We look for a crystal among 9 crystals of space group P4/mmm with a maximum zone-centre phonon frequency without LO shift of 587.5 cm⁻¹. A result within 10.0 cm⁻¹ counts. Each candidate is calculated on its own with RPBE in SIESTA.

For each candidate, the volume per atom is already known from earlier calculations. The table shows these values.

\begin{tabular}{lr}
\hline
candidate & volume per atom (Å³) \\
\hline
NbRu & 16.314 \\
YPbPS & 25.501 \\
KNaTa2S6 & 23.213 \\
Nb4Cu3Ir & 15.689 \\
RuW & 15.250 \\
TaNbC2 & 11.388 \\
GaInS2 & 21.849 \\
GaInTe2 & 30.254 \\
GaInSe2 & 25.267 \\
\hline
\end{tabular}

The choice was guided by earlier results for crystals of space group P4/mmm. In that group, those with a larger volume per atom mostly have a lower maximum zone-centre phonon frequency without LO shift.

The search begins with NbRu. Its maximum zone-centre phonon frequency without LO shift is 147.6 cm⁻¹. Since the result is too low, we look for a smaller volume per atom. TaNbC2 has 11.388 Å³. Its result is 588.7 cm⁻¹. The value is close enough to 587.5 cm⁻¹. This crystal is the answer.